# Selecting from crystals that contain ruthenium on the basis of maximum atomic spin moment

One at a time, 10 crystals that contain ruthenium are calculated with revPBE in SIESTA until one shows a maximum atomic spin moment of 1.20 μB, within 0.10 μB. The structures used here had been relaxed beforehand with PBE. For each candidate, earlier calculations give the density of states near the Fermi level shown in the table.

<table>
<tr><th>candidate</th><th>DOS within 0.2 eV of the Fermi level (states/eV per atom)</th></tr>
<tr><td>K2RuBr3Cl3 (R3m)</td><td>0.65</td></tr>
<tr><td>Sr2TiRuO6 (I4/m)</td><td>0.26</td></tr>
<tr><td>BaSrRu2O6 (Amm2)</td><td>0.61</td></tr>
<tr><td>AlFeNiRu (F-43m)</td><td>0.75</td></tr>
<tr><td>Sr2RuO4 (I4/mmm)</td><td>0.50</td></tr>
<tr><td>TiRuO4 (Cmmm)</td><td>0.57</td></tr>
<tr><td>Ni3Ru3P4 (Pmm2)</td><td>0.56</td></tr>
<tr><td>Fe5Pt2Ru (Cmmm)</td><td>1.30</td></tr>
<tr><td>Sr2HfRuO6 (I4/m)</td><td>0.28</td></tr>
<tr><td>Co2Ru4WMo (P-6m2)</td><td>1.12</td></tr>
</table>

For crystals that contain ruthenium, earlier results indicate that the maximum atomic spin moment is mostly larger where the density of states near the Fermi level is higher. The search uses this as a guide. The search starts with Fe5Pt2Ru, which gives 2.83 μB. Since the result is too high, the next candidate has a lower density of states near the Fermi level. This is AlFeNiRu, at 0.75 states/eV per atom, and it gives 2.96 μB. For AlFeNiRu, the result moved away from the target, against the rule of thumb, so the density of states near the Fermi level is evidently not all that counts. The search goes on. With the result above the target, Sr2TiRuO6 is chosen for its lower density of states near the Fermi level of 0.26 states/eV per atom. It gives 1.25 μB. Since this is within the tolerance of the target value, this crystal is the one that was looked for, found after three runs.